The task is to find, among 8 crystals that contain tellurium, a crystal whose Fermi velocity is 4.76 ×10⁵ m/s, to within 0.07 ×10⁵ m/s. Each candidate is calculated in turn with PBE in GPAW. Before these calculations, the structures had been relaxed with another method, r2SCAN.

Each candidate's mean atomic mass is known in advance. The values are as follows.

```
candidate  structure  mean atomic mass (u)
HgZnTe2         R-3m                 130.3
ZnPbTe2         R-3m                 131.9
ZnCdTe2         R-3m                 108.2
LaTe       rock salt                 133.3
MgZnTe2         R-3m                  86.2
NaBiTe2       P4/mmm                 121.8
HgCdTe2       P4/mmm                 142.1
Cd2TeS          R-3m                  96.1
```

Among crystals that contain tellurium, earlier results show a general pattern: where the mean atomic mass is higher, the Fermi velocity is mostly higher as well. This helps guide the search.

1. The search starts with ZnPbTe2, which gives 5.69 ×10⁵ m/s.
2. This is above the target. A lower mean atomic mass should help. ZnCdTe2 has a mean atomic mass of 108.2 u, and its result is 5.42 ×10⁵ m/s.
3. Too high. Cd2TeS, with a lower mean atomic mass of 96.1 u, comes next. It yields 4.71 ×10⁵ m/s.

This matches the target within the tolerance, so this crystal is the one we were looking for.